Screening crystals of space group P3m1 that contain nitrogen by density

There are 9 candidates, all crystals of space group P3m1 that contain nitrogen. The goal is a density of 3.052 g/cm³, with a tolerance of 0.300 g/cm³. Calculations use PBE in VASP, one crystal at a time. The table below gives the known mean atomic mass of each candidate.

| candidate | mean atomic mass (u) |
|---|---|
| TaV2WCN3 | 65 |
| AlGaB2N4 | 22 |
| Cu2BrN | 55 |
| TiVCrN3 | 32 |
| Al5BN6 | 19 |
| TaNbN | 96 |
| Al2Ga3InN6 | 38 |
| Ta2W4CN5 | 98 |
| GaAlN2 | 31 |

Earlier results cover crystals of space group P3m1 that contain nitrogen. In these, the density is mostly higher where the mean atomic mass is higher. The search uses this as a guide. The first candidate is Cu2BrN. Its density comes out at 5.500 g/cm³. The result is too high. Next is TiVCrN3, with a lower mean atomic mass (32 u). It gives 5.891 g/cm³. The rule of thumb fails for TiVCrN3. The result moved away from the target. The mean atomic mass is only a partial guide. To come down, we choose Al5BN6, whose mean atomic mass is lower, at 19 u. Its result is 3.208 g/cm³. This is the crystal that was looked for. The search took three runs.